# Finding a target elastic constant C44 among crystals of three elements

This search goes through 12 crystals of three elements to find an elastic constant C44 of 36 GPa, within 3 GPa. We calculate the elastic constant C44 with PET-OMAD-S in UPET for one crystal at a time.

The following table collects the volume per atom of the candidates, as earlier calculations give it.

```
candidate	structure	volume per atom (Å³)
Zr3CN	R3c	14.5
In4AsP3	P-43m	26.1
KZnF3	cubic perovskite	13.3
CrW2O9	P-3m1	13.0
CdSnAs2	I-42d	28.0
Mg6HgTe7	R3m	33.5
Al3GaSb4	P-4m2	29.0
TiTa2Al	P4/mmm	16.8
GaIn5N6	P31m	14.8
GaAgTe2	I-42d	30.0
CrReO6	P4mm	12.7
In3Au2Bi	R3m	24.7
```

Earlier results for crystals of three elements show that those with a larger volume per atom mostly have a lower elastic constant C44, and this guides the choice of the next candidate.

We begin with Mg6HgTe7 and obtain 8 GPa.

The value falls short, so the search moves to a smaller volume per atom. CdSnAs2, at 28.0 Å³, returns 33 GPa.

So the search ends here, with the crystal it looks for.